Crystals that contain lanthanum screened for a given mean nearest-neighbour distance

Among 14 crystals that contain lanthanum, we looked for a crystal with a mean nearest-neighbour distance of 3.2243 Å, within 0.0600 Å. Each candidate was calculated separately with PBEsol in VASP. For all candidates, the mean atomic mass was available in advance, as listed in the following table.

\begin{tabular}{lrr}
\hline
candidate & structure & mean atomic mass (u) \\
\hline
LaYGa2O6 & I-42m & 46.33 \\
LaHO2 & P2\_1/m & 42.98 \\
Ba2LaAu3O7 & Pmmm & 85.88 \\
LaYNb2O8 & C2 & 45.13 \\
LaTlHg2 & Heusler & 186.12 \\
La2ScVO6 & P4/mmm & 46.97 \\
LaTiO3 & P3m1 & 46.95 \\
LaYH2O4 & Pm & 36.73 \\
BaLaSi4 & P6/mmm & 64.76 \\
Ca3La & Cu3Au type & 64.79 \\
La2NiHgO6 & R-3 & 63.31 \\
La2MnSiO6 & P4/mmm & 45.68 \\
LaHfNO2 & Pmma & 72.68 \\
RbLaCuO3 & Imm2 & 55.99 \\
\hline
\end{tabular}

Among crystals that contain lanthanum, earlier results indicated that the mean nearest-neighbour distance was mostly larger where the mean atomic mass was higher. The search was guided by this.

The first candidate was LaYGa2O6, whose mean nearest-neighbour distance came out at 2.0430 Å.

That was too low, so a crystal with a higher mean atomic mass came next: LaHfNO2, whose mean atomic mass was 72.68 u. It gave 2.1362 Å.

Since the value was too low, the next candidate had a higher mean atomic mass. This was LaTlHg2, with a mean atomic mass of 186.12 u, and it gave 3.2159 Å.

This crystal met the requirement, and no further candidates were checked.